Task: find the pressure at which the volume per atom of Hf3NbC4 (Pm-3m) reaches 11.60 Å³, within 0.03 Å³. Calculations use PBEsol in SIESTA. Runs are possible at 0, 4, 8 and 16 GPa only.

Start at 16 GPa. Result: 11.31 Å³. The last result was too low. The next step follows because pressure lowers the volume per atom. It is 8 GPa, which gives 11.61 Å³. That meets the target of 11.60 Å³ within the tolerance. No further runs are needed. An exact 11.60 Å³ would fall near 8.27 GPa, interpolated between runs.